Matching a wanted lattice parameter a within crystals of space group I2_12_12_1

The search covers 13 crystals of space group I2_12_12_1. Target: a lattice parameter a of 5.5790 Å, within 0.0200 Å. Each candidate is calculated in turn, with PET-MAD-S 1.6 in UPET 0.3.1.

The table below gives the known mean atomic mass of each candidate.

| candidate | mean atomic mass (u) |
|---|---|
| CdSnAsP | 84 |
| ScAlGa2P4 | 42 |
| SbNO | 51 |
| GaCuTeSe | 85 |
| MgSiSbAs | 62 |
| CdSiSbAs | 84 |
| AlGaSbAs | 73 |
| ZnSnAsP | 72 |
| Zn3Sn2PbAs2P4 | 76 |
| ZnSiSbAs | 73 |
| AlGaAsP | 51 |
| HgSiSbAs | 106 |
| InCuAsCl | 72 |

The choice is guided by earlier results for crystals of space group I2_12_12_1. There, a higher mean atomic mass usually means a larger lattice parameter a.

Candidate one is MgSiSbAs. Result: 6.0902 Å. The result is too high. Next is ScAlGa2P4, with a lower mean atomic mass (42 u). It gives 5.5615 Å. This crystal fits the requirement. No further candidates are needed.